Finding the share of Si replaced by Sn that gives Si3Ge3N8 (C2) a target density

The question here is at which share of Si replaced by Sn the density of Si3Ge3N8 (C2) reaches 5.222 g/cm³, within 0.080 g/cm³, and we answer it with PBEsol calculations in CP2K 2026.2. Only the settings 0, 33.3, 66.7 and 100 % are available for runs, so the search is limited to these.

The search begins at 100 %, where the value is 6.185 g/cm³. Since the extreme setting we began with gave a value that was too high, the search could only proceed in one direction. Running 66.7 % next gave 5.711 g/cm³. Drawing a straight line through the last two results puts the target near 32 %, so we run at 33.3 %, the closest setting available, and get 5.193 g/cm³. That is close enough to the target of 5.222 g/cm³, and no further runs are needed.